## Determination of the strain along [1-100] under uniaxial stress that yields a target volume per atom in NbIr6Mo (P-6m2)

This study seeks the strain along [1-100] under uniaxial stress that brings the volume per atom of NbIr6Mo (P-6m2) to 14.616 Å³, within 0.009 Å³, by means of PBEsol calculations with VASP. The available runs are restricted to settings of 0, +0.8, +1.6 and +2.4 %.

A first calculation is made at 0 %, giving 14.428 Å³. The current value is too low. As stretching a crystal usually gives it more volume, the appropriate next setting is +0.8 %, for which the calculation returned 14.490 Å³.

A straight line through the last two runs reaches the target at approximately +2.43 %. The nearest available setting, +2.4 %, gives 14.617 Å³. The value thus meets the target of 14.616 Å³ within the stated tolerance, and the search ends here after three runs.